At which strain along [001] under uniaxial stress does the transverse strain of ZnIn2O4 (spinel) reach 0.89 %, within 0.09 %? This is answered with WC calculations in SIESTA. The calculations are limited to -2.4, -1.2, +1.2 and +2.4 %, and no other settings are possible.

Starting at +2.4 %, the value comes out as −0.82 %. So far the result is too low. From physics we know that a crystal that is stretched in one direction usually shrinks across it. Following that, the next run is at +1.2 %, which gives −0.42 %. A straight line through the last two runs reaches the target at about −2.7 %. The nearest available setting is −2.4 %, which gives 0.92 %. With this, the target 0.89 % is met within the tolerance. The search is complete.